The search described here concerns the strain along a shortest lattice vector under uniaxial stress at which the mean nearest-neighbour distance of Bi3AsSe6 (single layer) attains 2.795 Å, allowing a deviation of 0.001 Å. It relies on calculations with PBE, run in GPAW 26.7.0. Only the settings 0, +1.2, +2.4 and +4.8 % are accessible to calculation.

The search begins at 0 %, where the result is 2.788 Å.

The result so far is too low. The relation that stretching a crystal usually moves its atoms apart determines the side on which the search continues, and the calculation at +1.2 % yields 2.791 Å.

A linear estimate based on the last two results places the target near +2.8 %. The run is therefore made at +2.4 %, the closest available setting, and yields 2.795 Å.

With this result the target of 2.795 Å is met within the tolerance, and the search is complete.